# TaNbN2 (Pmm2): density against pressure

The pressure giving TaNbN2 (Pmm2) a density of 11.78 g/cm³ (within 0.01 g/cm³) is sought. Each run uses PBEsol in Quantum ESPRESSO 7.5. Runs are available only at 0, 1.5, 3 and 6 GPa.

Start at 6 GPa. Result: 11.98 g/cm³.

Value so far is too high. Since pressure raises the density, the next setting is 3 GPa, which gives 11.88 g/cm³.

Estimate by straight line: 0.0 GPa. Next run at 0 GPa: 11.78 g/cm³.

This is within the tolerance around the target of 11.78 g/cm³, so the search ends here after three runs.

Summary of all runs above, oldest first:

| pressure (GPa) | density (g/cm³) |
|---|---|
| 6 | 11.98 |
| 3 | 11.88 |
| 0 | 11.78 |